# Finding the pressure that gives ReB2 (P6_3/mmc) a chosen mean nearest-neighbour distance

At which pressure does the mean nearest-neighbour distance of ReB2 (P6_3/mmc) reach 1.942 Å? We allow a tolerance of 0.001 Å and find the answer with r2SCAN calculations in the unnamed plane-wave code. We cannot choose any setting we like here. The only ones we can run are 0, 4, 8, 12 and 16 GPa.

To start, we run the calculation at 0 GPa. It gives 1.957 Å. Let us use what we know from physics. The current value is too high, and pressure usually brings the atoms closer together. That points us toward 8 GPa, and the calculation gives 1.943 Å. This is close enough to the target of 1.942 Å, so the search ends after two runs.